Searching among crystals that contain zirconium for a target volume per atom

Which of 15 crystals that contain zirconium has a volume per atom of 20.510 Å³, within 0.400 Å³? The volume per atom is calculated for one candidate at a time, with MACE-MPA-0 in MACE 0.3.16. Each candidate's mean atomic mass is available beforehand and is shown in the table.

```
candidate           mean atomic mass (u)
ZrHfTi4N6 (Pm)                        45
Zr4SeC2S (P-3m1)                      62
ZrNbO4 (C2/m)                         41
Sr2ZrHfO6 (Pmma)                      54
Ca3ZrHfO7 (I4mm)                      42
BaSrZr2O6 (R3m)                       50
Zr3GeO8 (Cmmm)                        40
Zr2Al2O7 (C2/m)                       32
Zr2InS3 (P-3m1)                       66
Zr3HfO8 (C222)                        48
Zr6AlCoSb (P-6)                       84
ZrNi3Si3Ge (Pm)                       53
La2ZrPbO6 (P4/mmm)                    67
LuZrHf2 (P-6m2)                      156
ZrOs2 (P6_3/mmc)                     157
```

For crystals that contain zirconium, earlier results indicate that a higher mean atomic mass mostly goes with a larger volume per atom, and the choice of candidates is guided by this.

1. The calculation for ZrNi3Si3Ge, the first candidate, yields 14.270 Å³.
2. This is too low, so a crystal with a higher mean atomic mass is chosen next: Zr6AlCoSb, with a mean atomic mass of 84 u. It gives 20.629 Å³.

This agrees with the target of 20.510 Å³ within the tolerance, which identifies the crystal sought after two runs.